## Searching crystals of space group Pmmn that contain oxygen for a wanted band gap

The task is to find a crystal with a band gap of 1.704 eV among 8 crystals of space group Pmmn that contain oxygen. A result within 0.060 eV counts. We run PBE in CP2K, one candidate at a time.

We already know the formation energy of every candidate from earlier calculations. Here they are.

| candidate | formation energy (eV/atom) |
|---|---|
| CsNa2BO3 | −1.9060 |
| ZrHfO4 | −3.4902 |
| MgZnO2 | −1.9119 |
| ZrTiO4 | −3.1007 |
| TiSi2SnO8 | −2.3373 |
| InBO3 | −1.8130 |
| CaTi2O5 | −3.1256 |
| ScBO3 | −2.9123 |

We can use a trend seen in crystals of space group Pmmn that contain oxygen. Those with a higher formation energy mostly have a smaller band gap. We begin with MgZnO2. Its calculated band gap is 1.824 eV. Above the target, so the next candidate should have a higher formation energy. InBO3, at −1.8130 eV/atom, gives 1.706 eV. That is our crystal. In total we made two runs.